## Finding a crystal with a chosen mean nearest-neighbour distance among crystals of space group P3m1

The aim is to find, among 17 crystals of space group P3m1, one with a mean nearest-neighbour distance of 2.50 Å within 0.03 Å. Candidates are calculated one at a time with MACE-MPA-0+D3(BJ) in MACE. The mean atomic mass is already known for each candidate and is listed below.

| candidate | mean atomic mass (u) |
|---|---|
| WMoSeS3 | 75.82 |
| In6SbAs5 | 98.77 |
| Ti3SnO8 | 32.53 |
| Hf4SeS7 | 84.78 |
| Zn3Be2HgS6 | 50.59 |
| Ga4SbAs2P | 72.68 |
| Al2TeSe | 65.13 |
| Pt2SeS3 | 94.22 |
| InAlN2 | 42.45 |
| GaInN2 | 53.14 |
| Zn2CdSe3 | 80.01 |
| In8Se5S3 | 88.10 |
| AlGaInSb3 | 96.13 |
| HfSiC2 | 57.65 |
| Mg3Zn4CdO8 | 35.93 |
| Al2GaSb3 | 81.49 |
| WMo3Se4S4 | 76.32 |

Within crystals of space group P3m1, earlier data show that crystals with a higher mean atomic mass mostly also have a larger mean nearest-neighbour distance. This is used to direct the search.

The calculation for InAlN2, the first candidate, gives a mean nearest-neighbour distance of 1.95 Å. The value lies below the target. The next candidate has a higher mean atomic mass: Al2GaSb3, at 81.49 u, which gives 2.65 Å. A linear estimate places the target at a mean atomic mass of about 73.12 u. Among the remaining candidates, Ga4SbAs2P is nearest with 72.68 u, and its result is 2.45 Å. Drawing a straight line through the two latest results gives a mean atomic mass of about 74.88 u. WMoSeS3, with 75.82 u, is closest among those left and yields 2.43 Å. Against the rule of thumb, WMoSeS3 lies further from the target. Other factors besides the mean atomic mass evidently play a part, and the search goes on. Since the result is too low, Zn2CdSe3 is chosen next for its higher mean atomic mass of 80.01 u. The result is 2.49 Å. This lies within the tolerance of the target, and the crystal is the one looked for. The search ends after five runs.